The question here is which of 10 crystals of space group I4/mmm reaches a maximum zone-centre phonon frequency without LO shift of 326.5 cm⁻¹, within 20.0 cm⁻¹. Candidates are calculated one after the other with LDA, using the unnamed code.

For each candidate, the volume per atom is already known from previous calculations. These values are listed below.

```
candidate,volume per atom (Å³)
Hf2Au,19.269
Bi2SeO2,17.754
Zn8SiGe2Sn,17.318
Sb2SeO2,16.194
Ba2IrO4,14.527
InNi4Sn2Sb,16.788
P2SeO2,11.947
Hf4CN2,13.002
As2SeO2,13.600
Hg3TeS2,22.123
```

Within crystals of space group I4/mmm, previous results show an opposite trend between the two properties: as the volume per atom increases, the maximum zone-centre phonon frequency without LO shift mostly decreases. The next candidate is chosen with this in mind.

For the first candidate, Hg3TeS2, the calculation gives 242.2 cm⁻¹. That is below the target. The next candidate therefore has a smaller volume per atom: Hf2Au, at 19.269 Å³, which gives 170.5 cm⁻¹. Against the rule of thumb, the result moved away from the target with Hf2Au. The volume per atom does not account for everything, so the search goes on. To bring the result up, the search picks a crystal with a smaller volume per atom: Sb2SeO2 (16.194 Å³). It gives 428.9 cm⁻¹. Drawing a straight line through the last two points gives a volume per atom of roughly 17.413 Å³ for the target, and the nearest remaining candidate, Zn8SiGe2Sn (17.318 Å³), yields 315.0 cm⁻¹. It matches the target of 326.5 cm⁻¹, so the search ends here.